Search over strain along [100] under uniaxial stress for a target minimum direct gap of BiBrO (P4/nmm)

The target was a minimum direct gap of 2.314 eV for BiBrO (P4/nmm), with a tolerance of 0.005 eV, and the setting to find was the strain along [100] under uniaxial stress. All runs used rev-vdW-DF2 in VASP. I was limited to runs at -0.75, 0, +0.75 and +1.5 %, so no intermediate settings were tried.

The first run, at 0 %, gave 2.285 eV. The result fell short of the target, and I did not yet know which way to go, so I ran −0.75 % next to find out. It gave 2.314 eV. With that run inside the tolerance, the search was complete after two runs.